Selecting from crystals of four elements by Young's modulus

The question here is which of 11 crystals of four elements has a Young's modulus of 52.61 GPa, within 7.00 GPa. The Young's modulus is calculated for one candidate at a time with AM05 in VASP 6.6.1.

Each candidate's mean nearest-neighbour distance has been calculated before, and the table below summarizes these results.

| candidate | structure | mean nearest-neighbour distance (Å) |
|---|---|---|
| Cs2YAgI6 | Fm-3m | 3.25 |
| Ba2TiSnO6 | Fm-3m | 2.16 |
| Mg2AlCuSe4 | I-42m | 2.45 |
| Ca3Ag3AsP2 | P-62m | 2.74 |
| Sr2TiPbO6 | P4/mmm | 2.15 |
| Cs2YAgCl6 | Fm-3m | 2.86 |
| Mg2ZrTiO6 | P4/mmm | 2.10 |
| NaLi2AgSe2 | P-4m2 | 2.72 |
| GaInCu2O4 | P-3m1 | 1.90 |
| Cd2PbSe2S | P-3m1 | 2.82 |
| ScGaCu2O4 | P-3m1 | 1.89 |

Since, among crystals of four elements, the Young's modulus has mostly been lower where the mean nearest-neighbour distance is larger, the workflow takes this into account when choosing the next candidate.

The first calculation, for Cs2YAgI6, yields 16.88 GPa.

The result falls short of the target, so the search moves to Cs2YAgCl6, whose mean nearest-neighbour distance of 2.86 Å is smaller. It gives 20.86 GPa.

This is too low, so the next candidate should have a smaller mean nearest-neighbour distance. The choice is NaLi2AgSe2, whose mean nearest-neighbour distance is 2.72 Å, and it gives 39.27 GPa.

Since the result lies below the target, a crystal with a smaller mean nearest-neighbour distance is taken next: Mg2AlCuSe4, at 2.45 Å, which gives 54.47 GPa.

The target is met by Mg2AlCuSe4, with 54.47 GPa, and the workflow finishes after four runs.